Finding the biaxial strain in the (001) plane at which HfTi7Si8 (Pm) reaches a target density

We want a density of 5.26 g/cm³ for HfTi7Si8 (Pm), within 0.01 g/cm³. The setting to change is the biaxial strain in the (001) plane. All runs are PBEsol calculations in VASP. The choice is limited to -4.5, -3, -1.5 and 0 %. A run at a setting in between is not possible.

Our first calculation is at 0 %. It yields 5.17 g/cm³.

So far the result is too low. Because stretching a crystal usually lowers its density, the next setting is −3 %. It gives 5.34 g/cm³.

Fit a straight line to the last two points. It predicts the target at about −1.6 %. So we try −1.5 %, which gives 5.26 g/cm³.

We have reached the target. The setting is −1.5 %, and the value is 5.26 g/cm³.

The runs are summed up in the table that follows. They appear in the order in which they were made.

| strain (%) | density (g/cm³) |
|---|---|
| 0 | 5.17 |
| −3 | 5.34 |
| −1.5 | 5.26 |